The search described below seeks the pressure at which Al2Ga2B3As7 (I-4m2) has a lattice parameter a of 3.68 Å, within 0.01 Å, with every run done with PET-OMat-S in UPET. Runs are available at 0, 2.5, 5 and 10 GPa and at no other settings, which means the setting in question can only be one of these.

The first run, at 0 GPa, gives 3.75 Å. It is known that pressure usually shortens the lattice parameters. With the current value too high, this pointed the search toward 5 GPa, and the run there gave 3.68 Å. The result is within the tolerance of the target, which concludes the search.